# Finding a crystal with the wanted elastic constant C11 among crystals that contain gallium

We have 14 crystals that contain gallium and want the one whose elastic constant C11 is 92 GPa, give or take 6 GPa. Using PBE+D3(BJ) in the unnamed code, we compute the elastic constant C11 candidate by candidate.

From earlier calculations we already know the formation energy of each candidate:

| candidate | formation energy (eV/atom) |
|---|---|
| Ga3InTeSe3 (P3m1) | -0.45 |
| GaAgO2 (P4/mmm) | -0.69 |
| Ga4Se3S (P3m1) | -0.60 |
| GaInSe2 (P-3m1) | -0.49 |
| Ga2In2TeSe3 (P3m1) | -0.44 |
| Ga2TeSe (R3m) | -0.41 |
| Ga3InSe4 (P3m1) | -0.52 |
| YGaN2 (P-4m2) | -0.85 |
| Ga3InS4 (P3m1) | -0.68 |
| Ga3InTe4 (P3m1) | -0.29 |
| Ga2SeS (P-6m2) | -0.64 |
| GaTe (P6_3mc) | -0.31 |
| Ga4TeSe2S (P3m1) | -0.50 |
| Ga2TeSe (P-6m2) | -0.41 |

Among crystals that contain gallium, a higher formation energy mostly goes with a lower elastic constant C11, according to earlier results. That helps us pick the next candidate.

1. The first candidate, GaAgO2, comes out at 267 GPa.
2. Too high, so we move to a higher formation energy and try Ga3InTe4 (-0.29 eV/atom), which gives 66 GPa.
3. By a linear estimate, the target should sit at a formation energy near -0.34 eV/atom. So we try GaTe, whose formation energy of -0.31 eV/atom is closest, and obtain 73 GPa.
4. Below the target, so we choose Ga2TeSe (R3m), whose formation energy of -0.41 eV/atom is lower, and obtain 81 GPa.
5. A linear estimate from the last two results points to a formation energy of roughly -0.55 eV/atom. The closest remaining candidate is Ga3InSe4, at -0.52 eV/atom, which gives 83 GPa.
6. That is too low, so next we take a crystal with a lower formation energy: Ga4Se3S, whose formation energy is -0.60 eV/atom. It gives 96 GPa.

So this is the crystal we wanted, and the search ends here.